Which of 13 crystals of space group Cm has a formation energy of −0.5026 eV/atom, within 0.0500 eV/atom? We calculate the formation energy for one candidate at a time with rVV10 in VASP.

For all candidates, the mean atomic mass is available beforehand, as listed below.

| candidate | mean atomic mass (u) |
|---|---|
| ReSnSe2S2 | 87.8 |
| Ge7SnTe8 | 103.0 |
| Ge3Sn5O8 | 58.7 |
| Sn2Te2SeS | 100.6 |
| VPtSnS6 | 61.9 |
| AlB2PN2 | 17.9 |
| TiTeS | 69.2 |
| CdSnO2 | 65.8 |
| Ga4Te5Se | 99.6 |
| GeSnO2 | 55.8 |
| W4Te5Se3 | 134.2 |
| Ge2SnPbSe3S | 92.5 |
| AsPN2F4 | 26.2 |

Earlier results for crystals of space group Cm show that those with a higher mean atomic mass mostly have a higher formation energy. This guides the choice of the next candidate.

1. For the first candidate, Ga4Te5Se, the calculation yields a formation energy of −0.1593 eV/atom.
2. Too high, so we turn to CdSnO2, whose mean atomic mass of 65.8 u is lower. It gives −1.2164 eV/atom.
3. Joining the last two results by a straight line gives a mean atomic mass of roughly 88.6 u. We take ReSnSe2S2 (87.8 u), the nearest candidate left, and obtain −0.2757 eV/atom.
4. The result lies above the target. We move to a lower mean atomic mass and take TiTeS (69.2 u), which yields −0.9292 eV/atom.

No untried candidate has mean atomic mass between 69.2 u and 87.8 u, which is where the results and the search rule place the wanted crystal. The search therefore ends here. The closest value comes from ReSnSe2S2, with −0.2757 eV/atom.